### Choice of the biaxial strain in the (0001) plane for a prescribed band gap of Ga2SeS (P6_3mc)

Calculations with revPBE+D3 (GPAW 26.7.0) are used to find the biaxial strain in the (0001) plane that brings the band gap of Ga2SeS (P6_3mc) to 0.73 eV, within 0.02 eV. Calculations are available only at the following settings: -0.75, 0, +0.75 and +1.5 %.

The search starts at +0.75 %, giving 0.86 eV.

Too high. To determine the trend, a second run is made at +1.5 %, yielding 0.72 eV.

This agrees with the target within the tolerance. The search ends after two runs.

The interpolated setting for exactly 0.73 eV is about +1.446 %.